Reaching a chosen mean nearest-neighbour distance in InAlN2 (P3m1) by adjusting biaxial strain in the (0001) plane

We want to find the biaxial strain in the (0001) plane at which InAlN2 (P3m1) attains a mean nearest-neighbour distance of 1.9620 Å, to within 0.0005 Å. This is done with a series of calculations using PET-OMAD-S in UPET. A run is possible at each of -0.5, 0, +0.5 and +1 %, and these are the only settings we can use.

The search opens with a run at 0 %, and the result is 1.9553 Å.

The result up to this point is too low. It is known that stretching a crystal usually moves its atoms apart, so the setting has to be shifted accordingly, and with +1 % the calculation gives 1.9620 Å. That is within the tolerance around the target of 1.9620 Å, which brings the search to an end.